For CaTl (CsCl type), the aim is to locate the share of Tl replaced by Cd at which the transverse speed of sound equals 1.835 km/s within 0.030 km/s. The runs below were done with PET-OMAD-S in UPET 0.3.1. For this question the available runs cover 0, 33.3, 66.7 and 100 % only.

A first calculation at 66.7 % returns 1.953 km/s.
Since the result is too high and one run cannot indicate the direction, 0 % is tried next, with the result 1.474 km/s.
The target lies between the results at 0 % and 66.7 %, so the next run is at 33.3 %, between the two, and gives 1.819 km/s.
This result lies within the tolerance, and the search ends.